Which of 12 crystals of two elements has a minimum direct gap of 0.81 eV, within 0.10 eV? Calculations in PySCF 2.15.1 with WC answer this, one candidate after another. All structures had already been relaxed with PBEsol. This is a different method from the one used for the values. Before the search, the mean atomic mass is known for all candidates. Here are the values.

```
candidate  structure  mean atomic mass (u)
SiC3             R3m                  16.0
BP          wurtzite                  20.9
BaS3         P-42_1m                  58.4
TiO2        P4_2/mnm                  26.6
CdS         wurtzite                  72.2
SnO2           P2_13                  50.2
Si3Sn          P-4m2                  50.7
KBr         P6_3/mmc                  59.5
AlSb        wurtzite                  74.4
GeC           P6_3mc                  42.3
BaTe3        P-42_1m                 130.0
BaSe3        P-42_1m                  93.6
```

Among crystals of two elements, a higher mean atomic mass mostly goes with a smaller minimum direct gap. Earlier results show this. We use it to choose the next candidate. The first candidate is SnO2. Its minimum direct gap comes out at 2.22 eV. The value lies above the target. So the next candidate should have a higher mean atomic mass. We take BaSe3, whose mean atomic mass is 93.6 u. The result is 0.93 eV. This result is too high. A crystal with a higher mean atomic mass is tried next. That is BaTe3, with a mean atomic mass of 130.0 u. It gives 0.78 eV. The result lies within the tolerance. So this is the crystal sought.